The task: find the share of Pb replaced by Cd at which PbF2 (fluorite) has a volume per atom of 18.03 Å³, give or take 0.20 Å³. Calculations with PBE, run in Quantum ESPRESSO, will answer it. Before you choose, check which settings are available. The calculations exist only for 0, 25, 50, 75 and 100 %.

Our first try is at 100 %, and it gives 13.78 Å³. At this point the search has one direction open: the first run used an end setting and its value was too low. So 75 % is next, and it gives 14.73 Å³. Right direction, not far enough. So the next setting is 50 %, and the result is 15.72 Å³. That moved toward the target but fell short. The next run is at 0 %, further along, and gives 17.95 Å³. That is within the tolerance of the target, so the search is finished.